Which of 8 crystals that contain gallium has a formation energy of -1.76 eV/atom, within 0.06 eV/atom? Candidates were calculated one at a time with PBE in ABINIT 10.8.3.

Values of the mean nearest-neighbour distance from earlier calculations are given below for all candidates.

\begin{tabular}{lr}
\hline
candidate & mean nearest-neighbour distance (Å) \\
\hline
AlGaBi2 (P4/mmm) & 3.254 \\
GaInP2 (P3m1) & 2.438 \\
GaN (wurtzite) & 1.969 \\
Al2GaInN4 (Pm) & 1.938 \\
Al2GaInO6 (R3) & 1.926 \\
Ga6SbAs2P3 (P3m1) & 2.438 \\
AlGaAsP (I2\_12\_12\_1) & 2.418 \\
GaIn3P4 (P-43m) & 2.479 \\
\hline
\end{tabular}

Previous results for crystals that contain gallium indicated that the formation energy mostly rose with the mean nearest-neighbour distance, those with a larger mean nearest-neighbour distance having a higher formation energy. The search followed this. GaInP2 came first and gave a formation energy of -0.29 eV/atom. Too high, so the search moved to a smaller mean nearest-neighbour distance, choosing Al2GaInO6 at 1.926 Å. It gave -2.26 eV/atom. By a straight line through the last two points, the target lay at a mean nearest-neighbour distance of about 2.056 Å. Among the remaining candidates GaN was nearest (1.969 Å) and gave -0.47 eV/atom. The result was too high. Next came Al2GaInN4, with a smaller mean nearest-neighbour distance of 1.938 Å, which gave -0.71 eV/atom. No untried candidate was found with a mean nearest-neighbour distance between 1.926 Å and 1.938 Å, the range in which the results and the search rule placed the wanted crystal. The nearest value recorded was -2.26 eV/atom, for Al2GaInO6. The search was closed at that point.